## Adjusting biaxial strain in the (001) plane to reach a chosen density in Te (Pm-3m)

At which biaxial strain in the (001) plane does the density of Te (Pm-3m) come to 6.354 g/cm³, within 0.020 g/cm³? Calculations with PET-MAD-S 1.6, run in UPET, are used to settle this. Runs are possible only at the following settings: -2, -1, 0, +1 and +2 %.

The search begins at 0 %, where the calculation gives 6.534 g/cm³.

The latest result is too high. The next setting is taken from the side indicated by the fact that stretching a crystal usually lowers its density, so the search proceeds to +2 %, where the value is 6.348 g/cm³.

The value is close enough to the target, and the workflow ends the search at this point.